Runs with PBE+D3(BJ) in VASP 6.6.1 are made on 16 crystals that contain antimony, one candidate at a time, to find one with a band gap of 1.995 eV to within 0.100 eV. Values of formation energy already calculated for the candidates:

```
candidate,structure,formation energy (eV/atom)
BiSbBr6,R3,-0.90
InBiSb6Te12,Pm,-0.15
NbSbF8,Cmmm,-2.66
AgSbI2Cl2,P3m1,-0.45
SbAsSe3,Pnma,-0.18
Sb2TeSI2,Pmn2_1,-0.44
Sb7AsS12,Pm,-0.36
SbPO4,P2_1/m,-1.95
NbSbN2Cl2,R3m,-0.65
AlSb,wurtzite,-0.07
InBiSb2Te6,Cm,-0.18
InBi2SbTe4S2,Pm,-0.30
GaAgSb2Se5,P3m1,-0.28
Sb2SeSI2,P2_1/m,-0.51
BiSbTeSe2,R-3m,-0.25
BiSbI6,R-3,-0.73
```

Earlier results for crystals that contain antimony show that those with a higher formation energy mostly have a smaller band gap, which guides the choice here.

The calculation for Sb2TeSI2, the first candidate, gives 0.947 eV.

The value falls short, so we pick BiSbBr6, with a lower formation energy of -0.90 eV/atom. Result: 2.382 eV.

Linear estimate from the last two results: a formation energy of about -0.78 eV/atom. The closest remaining candidate is BiSbI6, at -0.73 eV/atom, which gives 2.090 eV.

That matches the target of 1.995 eV. Search closed after three runs.